Question: at which strain along [100] under uniaxial stress does the volume per atom of Pt2Si (I4/mmm) reach 15.37 Å³, within 0.01 Å³? I answer it with PBEsol calculations in VASP 6.6.1. I can only run the calculations at 0, +1.2, +2.4 and +3.6 %.

Run 1, at 0 %, gives 15.30 Å³. The value so far is too low. Since stretching a crystal usually gives it more volume, I moved to +2.4 %, which gives 15.38 Å³. The result matches the target of 15.37 Å³ closely enough, so I end the search.